Locating a target minimum direct gap for MgS (rock salt) by scanning the shear strain between [001] and [110]

The target is a minimum direct gap of 3.702 eV (within 0.010 eV) for MgS (rock salt). Calculations with optB88-vdW in VASP 6.6.1 locate the required shear strain between [001] and [110]. Within this study, simulations are restricted to 0, +1.8, +3.6 and +5.4 %.

Initially, at 0 %, the value is 3.796 eV. Here the first setting, taken from one end of the range, gave too high a result. Consequently, the search moves to +1.8 %, which gives 3.709 eV. Agreement with the target of 3.702 eV is within the tolerance, which concludes the search after two runs.